### Finding the volume per atom that gives PbSe (CsCl type) a chosen pressure

Which volume per atom gives PbSe (CsCl type) a pressure of 0.6 GPa, within 0.2 GPa? To find out, we calculate the pressure with HSE06 in the unnamed code at several settings. We can carry out runs at 25.472, 26.014, 26.555, 27.098 and 28.724 Å³ and at no other settings.

The first run, at 27.098 Å³, gives -1.0 GPa. So far the value is too low. Physics gives a clear hint here: a smaller volume means a higher pressure. Following that hint, we move to 26.555 Å³ and obtain 0.0 GPa. By a straight-line estimate from the two latest runs, we need about 26.23 Å³. The closest setting is 26.014 Å³, which gives 1.0 GPa. No available setting meets the tolerance. The neighbours 26.014 Å³ and 26.555 Å³ bracket 0.6 GPa, yet both miss it by too much. The best we can offer is 26.014 Å³, which gives 1.0 GPa. Interpolating linearly between them puts the target at roughly 26.23 Å³.

The following table summarizes each run described so far, keeping the order in which they were made.

```
volume per atom (Å³),pressure (GPa)
27.098,-1.0
26.555,0.0
26.014,1.0
```